Search of crystals that contain gallium for a crystal of given band gap

Which of 12 crystals that contain gallium has a band gap of 2.82 eV, within 0.10 eV? I calculate the band gap one candidate at a time with r2SCAN+rVV10 in VASP. Before these calculations, all structures were relaxed with PBEsol.

Known values of the mean atomic mass for the candidates:

| candidate | structure | mean atomic mass (u) |
|---|---|---|
| SrGaCO2 | P4/mmm | 40.27 |
| AlGaIn2Se6 | R3 | 80.02 |
| Li2Ga2TeSe3 | Fmm2 | 64.73 |
| Sc2AlGa3P5N | P31m | 41.24 |
| BaAl2Ga2 | C2/m | 66.15 |
| La2AlGaNi8 | P-6m2 | 70.34 |
| Ga2Se3 | P6_122 | 75.27 |
| Al2Ga2GeO8 | C2/m | 30.31 |
| GaCuSeS | P3m1 | 61.08 |
| Ga3P2N | Cmc2_1 | 47.52 |
| GaInB2N4 | Cm | 32.77 |
| Al2Ga3N5 | Cm | 33.32 |

I rely on a trend from earlier results for crystals that contain gallium: those whose mean atomic mass is higher mostly have a band gap that is smaller.

I start with SrGaCO2, which gives 0.00 eV. Below the target, so the next candidate should have a lower mean atomic mass. Al2Ga2GeO8, at 30.31 u, gives 3.64 eV. Fitting a straight line to the last two results gives a mean atomic mass of about 32.55 u. The nearest candidate left is GaInB2N4, at 32.77 u, which gives 2.28 eV. The search closes without a hit. Aiming at 2.82 eV, I expected the wanted mean atomic mass to fall between 30.31 u and 32.77 u, following the results so far and the search rule. No candidate left untried falls in that range. My closest result was 2.28 eV, for GaInB2N4.